I search for the biaxial strain in the (001) plane at which the strain normal to the plane of SiGe2SnO8 (C2/m) comes to −0.95 %, accepting a deviation of 0.10 %. Each run is a MACE-MPA-0 calculation in MACE. I can only carry out calculations at -1, -0.5, +0.5 and +1 % and at no other setting.

The first run, at −1 %, gives 1.02 %. +0.5 % is the next setting I try, because the value is too high and a crystal that is stretched in a plane usually gets thinner across it. It yields −0.51 %.

The straight line through the last two runs crosses the target at about +0.93 %. I therefore calculate at +1 %, the nearest setting, which yields −1.01 %. At +1 % I obtain −1.01 %, which is close enough to −0.95 %. The search took three runs.